The question is which of 9 crystals of two elements reaches a basal-plane Drude plasma energy of 4.0 eV within 0.2 eV. Each candidate gets its own PBE calculation in SIESTA 5.4.2. The geometries come from an earlier relaxation with PBEsol.

The Fermi velocity of each candidate is known from earlier calculations:

| candidate | mean Fermi velocity (×10⁵ m/s) |
|---|---|
| CuRh (P3m1) | 3.412 |
| Ti2C (R-3m) | 2.979 |
| NiRu (R-3m) | 3.683 |
| IrRu (R-3m) | 7.061 |
| MoC (WC type) | 5.760 |
| NaHg2 (P6/mmm) | 9.794 |
| AlCu (P3m1) | 7.759 |
| Y2C (R-3m) | 2.281 |
| CaSi2 (R-3m) | 4.144 |

Among crystals of two elements, a higher Fermi velocity has mostly gone with a higher basal-plane Drude plasma energy in earlier results, so I let that guide which candidate to try.

1. The first candidate is NiRu, and its basal-plane Drude plasma energy comes out as 7.9 eV.
2. To bring the value down I go to a lower Fermi velocity: Y2C at 2.281 ×10⁵ m/s gives 2.9 eV.
3. Drawing a straight line through the two most recent results, the target corresponds to a Fermi velocity of roughly 2.589 ×10⁵ m/s. Of the candidates left, Ti2C (2.979 ×10⁵ m/s) is nearest, and its result is 4.0 eV.

So this is the one, found after three runs.